Locating the biaxial strain in the (0001) plane at which MgZn (WC type) reached the desired Fermi velocity

For MgZn (WC type), the aim was to find the biaxial strain in the (0001) plane at which the Fermi velocity came to 11.17 ×10⁵ m/s, to within 0.02 ×10⁵ m/s. This was done by calculations with LDA, using the unnamed plane-wave code. Only the settings -0.75, 0, +0.75 and +1.5 % were open to calculation.

A first run was made at 0 %. It gave 11.03 ×10⁵ m/s. As the result lay below the target and the direction was not yet known, a second run was made at -0.75 %. This gave 10.87 ×10⁵ m/s.

A straight line through the two most recent runs met the target at roughly +0.66 %. Since +0.75 % was the nearest available setting, it was taken next. It gave 11.16 ×10⁵ m/s. Since the value was within the tolerance, the search concluded, having required three runs in all.